### Which of the crystals that contain nitrogen has the wanted Debye temperature

Calculations with MACE-MPA-0 in MACE, done one candidate at a time, were used to find which of 13 crystals that contain nitrogen has a Debye temperature of 248 K, within 20 K.

The volume per atom of each candidate is known from earlier calculations:

\begin{tabular}{lrr}
\hline
candidate & structure & volume per atom (Å³) \\
\hline
ZrV3N4 & Cmmm & 9.52 \\
In6As5N & P31m & 26.71 \\
AlGa4InN6 & Cm & 12.14 \\
TiNbN2 & P4/mmm & 10.28 \\
Zr2TiN3 & P-3m1 & 11.36 \\
TiTaWN3 & P-6 & 10.65 \\
MgWN2 & P6\_3/mmc & 10.04 \\
AlGaInN3 & Cc & 12.51 \\
Ti4CrMoN6 & C2/m & 9.40 \\
Hf4Cr2BN & P-3m1 & 15.84 \\
CrWMo2N4 & P3m1 & 9.68 \\
Y3InN & Pm-3m & 22.63 \\
InN & rock salt & 12.93 \\
\hline
\end{tabular}

Among crystals that contain nitrogen, a larger volume per atom has mostly gone with a lower Debye temperature in earlier results, so the search uses that.

Starting with TiNbN2, the Debye temperature comes out as 619 K.

That is above target. Next is Y3InN, with a larger volume per atom of 22.63 Å³. Result: 368 K.

Too high. Moving to a larger volume per atom, I ran In6As5N (volume per atom 26.71 Å³) and got 230 K.

That is close enough to 248 K to be within the tolerance, so this crystal is the one sought.